The aim here is to find the biaxial strain in the (001) plane for which KF (rock salt) has a band gap of 6.72 eV, to within 0.02 eV. Calculations were carried out with VASP 6.6.1 at the r2SCAN level. Runs are available at 0, +0.8, +1.6 and +2.4 % and at no other settings.

A calculation at +1.6 % gives a value of 6.75 eV. As the result lies above the target and one point alone does not show which way to proceed, we tried +0.8 % next, obtaining 6.83 eV.

The previous step increased the deviation from the target. The next setting, +2.4 %, lies on the opposite side and gives 6.67 eV. Neither +1.6 % nor +2.4 %, which are neighbours among the available settings, gives a result within the tolerance, although the target of 6.72 eV lies between the two. The closer is +1.6 %, at 6.75 eV. A straight-line estimate between the two results places the target at approximately +1.90 %.